Our target is a volume per atom of 10.75 Å³ for ZrNb2N3 (P-3m1), with a tolerance of 0.01 Å³. The quantity to vary is the pressure. Calculations are done with PBEsol in Quantum ESPRESSO 7.5. The calculations are limited to the settings 0, 2, 4, 6 and 8 GPa.

A first calculation at 6 GPa yields 10.68 Å³. We have a value that is too low. It is known that pressure lowers the volume per atom. That points the search toward 2 GPa. With 2 GPa we obtain 10.82 Å³. We draw a straight line through the last two results. It meets the target near 4.0 GPa. We run at 4 GPa, the closest setting, and get 10.75 Å³. That is close enough to 10.75 Å³. No further run is needed.

All runs from this exercise are collected in the following table. The order is the order of calculation.

```
pressure (GPa),volume per atom (Å³)
6,10.68
2,10.82
4,10.75
```